**A target volume per atom among crystals of three elements**

Search among 9 crystals of three elements for a volume per atom of 11.690 Å³, within 0.600 Å³. Each candidate is calculated separately with SevenNet-l3i5, using SevenNet.

For each candidate, the mean atomic mass is already available:

| candidate | mean atomic mass (u) |
|---|---|
| Sc3AlN4 (R-3m) | 27.2 |
| Al5NiCu (Cm) | 36.7 |
| Ga2In3Sb5 (C2) | 109.3 |
| Mg3ZnSe4 (Cm) | 56.8 |
| AlBiO4 (P3_221) | 50.0 |
| Ir3RuO8 (Immm) | 67.1 |
| YGaO3 (P6_3cm) | 41.3 |
| Cd5Se3S2 (C2/m) | 86.3 |
| W3Si5Ge (Cm) | 85.0 |

Among crystals of three elements, a higher mean atomic mass has mostly gone with a larger volume per atom in earlier results. The search uses this as a guide.

First candidate: Ga2In3Sb5, with 33.706 Å³. The value is above the target. The next candidate, Sc3AlN4, has a lower mean atomic mass of 27.2 u and yields 10.752 Å³. From the last two results, a straight line places the target near a mean atomic mass of 30.6 u. Nearest among those left: Al5NiCu (36.7 u). Result: 14.499 Å³. The search ends without a match. From the results so far and the rule that guided the search, the wanted crystal should have a mean atomic mass between 27.2 u and 36.7 u, but none of the untried candidates falls in that interval. The closest result was that of Sc3AlN4, at 10.752 Å³.